Locating a target density among crystals that contain oxygen

For a set of 12 crystals that contain oxygen, a candidate with a density of 7.3 g/cm³, within 0.2 g/cm³, was sought. The calculations were performed with UPET 0.3.1 and PET-MAD-S 1.6+D3(BJ), one candidate at a time.

The mean atomic mass of each candidate, which is already known, is listed in the following table.

| candidate | structure | mean atomic mass (u) |
|---|---|---|
| HfSiO4 | I-4m2 | 45.1 |
| K2TaNbO6 | Fm-3m | 44.8 |
| Mg3ZnO4 | R-3m | 25.3 |
| Ga2O3 | Pbcn | 37.5 |
| H5C9SClO | P-1 | 11.6 |
| H10C14SNO | P2_1/c | 8.9 |
| AlAgW2O8 | P2/c | 52.5 |
| SrTi2PbO6 | Fm-3m | 48.7 |
| CaTiSO2 | P4/mmm | 30.4 |
| TaNb2VO10 | P1 | 41.3 |
| ZrTiPb2O6 | P4mm | 64.9 |
| BaTiO3 | P4mm | 46.6 |

Earlier results for crystals that contain oxygen show that those with a higher mean atomic mass mostly have a higher density. This trend was used to guide the choice of candidates.

The search was started with BaTiO3, giving 6.1 g/cm³. This result is too low, so a crystal with a higher mean atomic mass was chosen next: AlAgW2O8, whose mean atomic mass is 52.5 u. It gave 7.7 g/cm³. According to a linear estimate, the target corresponded to a mean atomic mass of about 51.0 u. The next candidate was SrTi2PbO6 (48.7 u), which gave 6.8 g/cm³. The search was ended without a match after three runs. From the results obtained and the rule used to guide the search, the wanted crystal would be expected to have a mean atomic mass between 48.7 u and 52.5 u, but none of the untried candidates falls within this interval. The closest value was found for AlAgW2O8, at 7.7 g/cm³.